**Screening crystals of space group R-3 by band gap**

Among 11 crystals of space group R-3, which one reaches a band gap of 1.07 eV within 0.10 eV? The band gap is calculated for a single candidate at a time, using optB88-vdW in SIESTA. Before starting, we gather the mean nearest-neighbour distances of the candidates from earlier calculations, as shown in the table below.

```
candidate	mean nearest-neighbour distance (Å)
LiBiO3	2.13
Ba2TaBiO6	2.19
TiCl3	2.43
Sr2LaRuO6	2.13
La2ScAlO6	2.05
Ba2LaRuO6	2.18
AgBiO3	2.23
CaTiO3	1.97
FeCl3	2.40
CdPSe3	2.37
Li2MoGeO6	1.94
```

For crystals of space group R-3, earlier results suggest that the band gap is mostly smaller where the mean nearest-neighbour distance is larger. We let this guide the search.

For the first candidate, Ba2TaBiO6, the calculation gives 2.63 eV.

The result is above the target, so we pick a crystal with a larger mean nearest-neighbour distance. CdPSe3, at 2.37 Å, gives 1.05 eV.

With this result inside the tolerance, the search has found its crystal after two runs.